Among 11 crystals of four elements, one with a maximum atomic spin moment of 4.3 μB, within 0.1 μB, is sought. Calculations use revTPSS in VASP, one candidate per run.

For each candidate, the mean nearest-neighbour distance is available from earlier calculations. The values are as follows.

```
candidate   structure  mean nearest-neighbour distance (Å)
Mn2FeSnC       P4/mmm                                2.079
MnFeNiPd         P4mm                                2.523
MnFeNiPt         P4mm                                2.528
CaFeSO         Cmc2_1                                2.080
Co2NiCu4Pt       P4mm                                2.483
FeRe2SnC       P4/mmm                                2.163
KHf2TiO6         Amm2                                2.064
HfVSiC            R3m                                2.237
TiV2WO8            Pm                                1.923
MnCdTeSe         P3m1                                2.814
TiNbCrN3         P3m1                                2.102
```

Earlier results for crystals of four elements show that those with a larger mean nearest-neighbour distance mostly have a larger maximum atomic spin moment. This guides the choice of the next candidate.

The search starts with FeRe2SnC: maximum atomic spin moment is 1.4 μB. To raise the value, MnCdTeSe (mean nearest-neighbour distance 2.814 Å, so larger) is tried: 4.3 μB. This is close enough to 4.3 μB. The crystal sought has been found after two runs.